# Finding the share of Se replaced by Te that gives SnPbSeS (R3m) a chosen volume per atom

For SnPbSeS (R3m) I look for the share of Se replaced by Te at which the volume per atom comes to 26.2 Å³, within 0.1 Å³, using PBEsol calculations in GPAW. The runs I have available cover 0, 25, 50, 75 and 100 % and nothing in between.

Starting at 50 %, I find 27.0 Å³. The value is too high. With only one run I cannot yet tell in which direction to move, so I make a second run at 75 %, which gives 27.6 Å³. A linear estimate based on the last two runs points to about 17 %. At 25 %, the nearest available setting, the result is 26.4 Å³. The last step went the right way but not far enough, so I go on to 0 %. This gives 25.8 Å³. No available setting works here. The target of 26.2 Å³ falls between the results of the neighbours 0 % and 25 %, and neither is within the tolerance. The closest is 25 % at 26.4 Å³. Interpolating linearly, I would expect the target at roughly 17 %.